**Finding the biaxial strain in the (001) plane that gives BeSe (zinc blende) the wanted mean nearest-neighbour distance**

The question addressed here is at which biaxial strain in the (001) plane the mean nearest-neighbour distance of BeSe (zinc blende) reaches 2.2244 Å, within 0.0010 Å, and calculations with tblite at the GFN1-xTB level are used to answer it. In practice this question can only be addressed at -2.25, -1.5, -0.75 and 0 %, since these are the only settings at which runs are possible.

At -0.75 %, the initial calculation yields 2.2203 Å. The result so far was too low, and since stretching a crystal usually moves its atoms apart, the next run used 0 %, which gave 2.2273 Å. The search thus closed without success. Between the adjacent settings -0.75 % and 0 % the result passes through the target of 2.2244 Å, yet neither of them lies within the tolerance. The nearer is 0 %, which gives 2.2273 Å, and linear interpolation between the two results points to a setting of about -0.31 %.